## Finding the pressure that gives Ca2SiO4 (I4/mmm) the wanted lattice parameter c

We look for the pressure that gives Ca2SiO4 (I4/mmm) a lattice parameter c of 11.385 Å, within 0.010 Å. Each run is an LDA calculation in SIESTA 5.4.2. Pick the setting from this list: 0, 4, 8 and 16 GPa. Other values cannot be run.

The search starts at 0 GPa, with a result of 11.507 Å. With 8 GPa we get 11.381 Å. We chose this setting because the last value was too high and pressure usually shortens the lattice parameters.

We are close enough to 11.385 Å now, so we stop. In total we made two runs. By interpolation between the runs, the value 11.385 Å lies at about 7.75 GPa.